Setting the biaxial strain in its plane to reach a target film height in Sb2S3 (single layer)

Using PBEsol in VASP 6.6.1, we searched for the biaxial strain in its plane at which Sb2S3 (single layer) has a film height of 4.811 Å, within 0.010 Å. Only -1.5, -0.75, 0, +0.75 and +1.5 % are available as settings for the runs.

At -1.5 %, the result is 5.105 Å.

An extreme setting was tried first. It gave a value that was too high, which left settings on one side only. The second run, with 0 %, gave 4.957 Å.

The linear estimate is +1.48 %. The nearest setting we can use is +1.5 %. It gives 4.813 Å.

This is within the tolerance, and the search ends.